We ask at which strain along [0001] under uniaxial stress the density of Pd4Pt (R-3m) reaches 13.40 g/cm³, within 0.01 g/cm³, and answer this with calculations using PET-OMat-S in UPET 0.3.1. Only the settings -1, 0, +1 and +2 % enter the calculations, so the answer must come from among them.

Starting at 0 %, we find 13.44 g/cm³. The value so far is too high. Since stretching a crystal usually lowers its density, the search moves to +2 %, which gives 13.34 g/cm³. A linear estimate places the target at about +0.8 %. Taking the nearest available setting, +1 %, we obtain 13.39 g/cm³. This meets the target of 13.40 g/cm³ within the tolerance, so no further runs are needed.